**Finding which of the crystals of four elements reach a wanted minimum direct gap**

The question is which of 12 crystals of four elements has a minimum direct gap within 0.10 eV of 1.22 eV. Calculations with WC in Quantum ESPRESSO are made for one candidate after another. Each crystal structure had first been relaxed using PBEsol.

The following table lists the mean atomic mass, which is known for every candidate.

```
candidate,structure,mean atomic mass (u)
ScAl2InO6,R3,30.97
Li2NbBiO6,R3,41.18
ZnCd2SeS2,P3m1,72.22
Zn4TeSe2S,P-42m,72.39
ZrHfTi2O8,Cmm2,41.12
Mg2Cd3TeS4,I-4m2,64.17
Zr4Zn3SnO12,Im-3,43.59
ZrTi2Si3O12,P1,25.73
AlGa2SbAs2,I-4m2,73.01
AlGa3In2N6,P31m,45.82
ZrHfTi2O8,P422,41.12
ZrTi2GeO8,Cmm2,32.30
```

For crystals of four elements, earlier results link mean atomic mass and minimum direct gap. Those with a higher mean atomic mass mostly have a smaller minimum direct gap. This relation guides the choice. ZrHfTi2O8 (P422) is calculated first. The result is 3.06 eV. The result is above the target. The next candidate, Mg2Cd3TeS4, has a higher mean atomic mass of 64.17 u and gives 0.91 eV. A result that is too low calls for a lower mean atomic mass. The candidate AlGa3In2N6 has 45.82 u. It yields 1.20 eV. This value is within the tolerance. The search thus ends after three runs with this crystal.